The task is to find the strain along [11-20] under uniaxial stress at which BaSrO2 (P-6m2) has a density of 5.715 g/cm³, within 0.005 g/cm³. The runs use AM05 in SIESTA. Results can be obtained for -2, -1, 0, +1 and +2 %, and for no other settings.

The first run, at +2 %, gives 5.705 g/cm³. Here the value is too low. It is known that stretching a crystal usually lowers its density, so +1 % is chosen next. The run gives 5.730 g/cm³. Final answer: none of the settings works. The results for +1 % and +2 %, two neighbouring settings, bracket the target of 5.715 g/cm³, but both lie outside the tolerance. The best is +2 %, with 5.705 g/cm³. Linear interpolation reaches the target at roughly +1.6 %.